## Density of states near the Fermi level of NbSiAs (P4/nmm) as a function of thickness of a film with (100) faces

At what thickness of a film with (100) faces is the density of states near the Fermi level of NbSiAs (P4/nmm) equal to 0.364 states/eV per atom, within 0.010 states/eV per atom? PBEsol calculations in GPAW 26.7.0 with local orbitals give the answer. The search is limited to 3.5, 6.9, 10.4 and 13.9 Å, as runs at other settings are not possible.

The first run, at 3.5 Å, gives 0.788 states/eV per atom. Starting at the extreme setting left a value that is too high. Every remaining setting lies on one side. The next run uses 10.4 Å and gives 0.387 states/eV per atom. The step helped but not enough. Going further, to 13.9 Å, gives 0.360 states/eV per atom. Close enough to the target. Search finished after three runs.